The question addressed here is which of 11 crystals that contain chlorine has a Young's modulus of 35.19 GPa, within 2.00 GPa. The Young's modulus is calculated with PBE in VASP 6.6.1 for one candidate at a time.

For each of the candidates, the volume per atom is known from previous calculations, as summarised in the table that follows.

```
candidate                   volume per atom (Å³)
Cs2BrCl (P4/mmm)                           39.75
CsCdI2Cl (Pmmm)                            39.20
Pb2BrClF2 (P4mm)                           22.34
In3BrCl2 (P-6m2)                           34.72
CsRbSnCl6 (F-43m)                          32.96
LiAgBrCl (P4/mmm)                          21.92
FePCl (Pmn2_1)                             15.49
KSrCl3 (P4/mbm)                            34.09
LiPdClO6 (P312)                            10.82
Na4BrCl3 (Pm-3m)                           24.10
TlHgCl3 (cubic perovskite)                 30.34
```

Previous results for crystals that contain chlorine suggest an opposing trend: where the volume per atom is larger, the Young's modulus is mostly lower, and the search draws on this. The search begins with KSrCl3, whose Young's modulus comes out as 23.21 GPa. The result is too low, so a candidate with a smaller volume per atom is needed, and TlHgCl3, at 30.34 Å³, gives 23.69 GPa. With the value too low, the next choice is Na4BrCl3, which has a smaller volume per atom of 24.10 Å³ and gives 33.87 GPa. The search therefore ends with this crystal, which matches the target of 35.19 GPa after three runs.